We want to find the biaxial strain in the (0001) plane at which LuGaO3 (P3m1) has a minimum optical phonon frequency of 85.11 cm⁻¹, give or take 0.50 cm⁻¹. To find it, we run PBEsol in VASP. We can only run the calculation at a fixed set of settings, namely -3.6, -2.4, -1.2 and 0 %.

We start at 0 % and get 88.34 cm⁻¹. So the opening run was at the edge of the range, and it gave too high a value. There is no room to go further out, which means every remaining candidate is on one side. We take -2.4 % next and get 85.17 cm⁻¹. This result is within the tolerance, which ends the search.